Search over strain along [100] under uniaxial stress for a target density of Ta2Nb2CN3 (Cm)

Runs with r2SCAN in VASP were carried out on Ta2Nb2CN3 (Cm) to find the strain along [100] under uniaxial stress that gives a density of 11.699 g/cm³, within 0.010 g/cm³. Only the settings -3, -2, -1 and 0 % are available for the runs.

A first run was made at -1 %, giving 11.675 g/cm³.

Because stretching a crystal usually lowers its density, a value that is too low indicates on which side the next setting should lie. The run is therefore made with -2 %. It gives 11.733 g/cm³.

Between the neighbouring settings -2 % and -1 %, the results pass the target of 11.699 g/cm³, yet neither is within the tolerance. It is estimated by linear interpolation that the target is reached at about -1.4 %. The closest value obtained is 11.675 g/cm³, with -1 %.